### Finding the biaxial strain in the (001) plane that gives Si2GeSnO8 (Pm) a set minimum direct gap

Which biaxial strain in the (001) plane gives Si2GeSnO8 (Pm) a minimum direct gap of 3.172 eV, within 0.020 eV? Runs with r2SCAN+D3(BJ)-ATM in the unnamed code settle it. Only -1.5, -0.75, 0, +0.75 and +1.5 % are available as settings for the runs.

We start at 0 % and obtain 3.272 eV. The result is above the target, and the direction to move is not yet known. A run at -0.75 % gives 3.370 eV. A straight line through the last two runs reaches the target near +0.77 %. The nearest available setting is +0.75 %, which gives 3.179 eV. This meets the target: at +0.75 % the value is 3.179 eV.